Question: which of 12 crystals of two elements has an electronic permittivity of 2.77, within 0.20? Electronic permittivity was calculated one candidate at a time with LDA in VASP. The band gap of each candidate is known from earlier calculations:

| candidate | band gap (eV) |
|---|---|
| ZnTe (wurtzite) | 1.33 |
| CaSe (rock salt) | 1.70 |
| HfO2 (rutile) | 3.87 |
| HfO2 (I4_1/amd) | 4.34 |
| SiO2 (fluorite) | 1.84 |
| HfO2 (P4_2/nmc) | 4.49 |
| SrO (rock salt) | 3.07 |
| KCl (CsCl type) | 5.10 |
| GaN (rock salt) | 0.59 |
| SiS2 (I-42d) | 2.63 |
| BAs (zinc blende) | 1.10 |
| Ta2O5 (I4/mmm) | 1.53 |

Earlier results for crystals of two elements show that those with a larger band gap mostly have a lower electronic permittivity. That guides the choice here.

1. CaSe first: 6.03.
2. Since the value is too high, a larger band gap is needed. HfO2 (rutile), with 3.87 eV, gives 4.76.
3. Too high. Moving to a larger band gap, I ran KCl (band gap 5.10 eV) and got 2.83.

That is close enough to 2.77 to be within the tolerance, so this crystal is the one sought.